Which of 12 crystals that contain barium has a formation energy of −2.7392 eV/atom, within 0.1000 eV/atom? The formation energy is calculated with PBEsol in GPAW 26.7.0, one candidate at a time.

From earlier calculations, the volume per atom is already known for each candidate:

| candidate | structure | volume per atom (Å³) |
|---|---|---|
| BaCdSn2 | Amm2 | 32.86 |
| Ba2LaAg5Te6 | C2/m | 29.41 |
| BaNi2As2 | I4/mmm | 19.45 |
| BaZr2SnO6 | Pmm2 | 14.47 |
| BaFePbBiO6 | F-43m | 13.82 |
| BaY2CoO5 | Immm | 13.26 |
| BaAl2 | cubic Laves | 24.88 |
| BaSrWMoO8 | I-4 | 15.45 |
| BaCaW2O8 | I-4 | 14.71 |
| BaBiO3 | Fm-3m | 16.56 |
| Ba3HfTi2O9 | P4mm | 13.28 |
| BaMnCu2 | P4/mmm | 19.02 |

In earlier results for crystals that contain barium, crystals with a larger volume per atom mostly show a higher formation energy. That is the rule used here to select candidates. Starting with BaBiO3, the result is −1.8652 eV/atom. Too high. A smaller volume per atom is needed, so BaY2CoO5 (13.26 Å³) is next, giving −2.8031 eV/atom. This crystal matches the target of −2.7392 eV/atom within the tolerance, so it is the one we were looking for.